This section searches 10 crystals of space group Cm for a band gap of 2.2 eV within 0.2 eV. Each candidate is calculated in turn with optB86b-vdW in VASP. We use crystal structures that were relaxed beforehand with PBE. The table below lists the known mean atomic mass of every candidate.

| candidate | mean atomic mass (u) |
|---|---|
| In4AsP3 | 78 |
| In4SbAs2P | 95 |
| Sc2SiGeO7 | 28 |
| TaNb2N3 | 68 |
| Y2Al3BN6 | 29 |
| Ga4SbAs2P | 73 |
| Y2SiGeO7 | 36 |
| Ni3Sn2Bi2 | 119 |
| TiTaSiGe | 82 |
| Al4SbAs2P | 51 |

Earlier results for crystals of space group Cm show that those with a higher mean atomic mass mostly have a smaller band gap. This guides the choice of candidates. The search starts at Al4SbAs2P, whose band gap is 1.0 eV. The result is too low. A lower mean atomic mass points to Y2Al3BN6, with 29 u, and the calculation gives 2.2 eV. The result matches the target within the tolerance, which identifies this crystal as the one sought.